# Searching crystals of space group Cm that contain phosphorus for a wanted value of transverse speed of sound

Using SevenNet-l3i5 in SevenNet, we calculated the transverse speed of sound of one candidate at a time, looking among 8 crystals of space group Cm that contain phosphorus for a value of 2.829 km/s within 0.030 km/s.

The table below lists the volume per atom of each candidate, taken from earlier calculations.

```
candidate      volume per atom (Å³)
AlGaIn4As5P                   27.05
CuAgSi4P6                     18.58
AlGa5PN5                      12.72
Al4As3P                       22.73
InPN2O                        13.72
AlGa5P3N3                     15.50
AlGa4SbAsP3                   22.93
Al4In4Sb3AsP4                 27.30
```

Among crystals of space group Cm that contain phosphorus, earlier results showed that the transverse speed of sound was mostly lower where the volume per atom was larger. The search followed this trend.

The first candidate was Al4As3P, whose transverse speed of sound came out as 3.151 km/s. Being too high, the result led to the choice of Al4In4Sb3AsP4, a crystal with a larger volume per atom of 27.30 Å³, which yielded 2.433 km/s. The value lay below the target, so the search moved to a smaller volume per atom. For AlGa4SbAsP3, with 22.93 Å³, the calculation gave 2.825 km/s. The value was close enough to 2.829 km/s, and the search stopped with this crystal.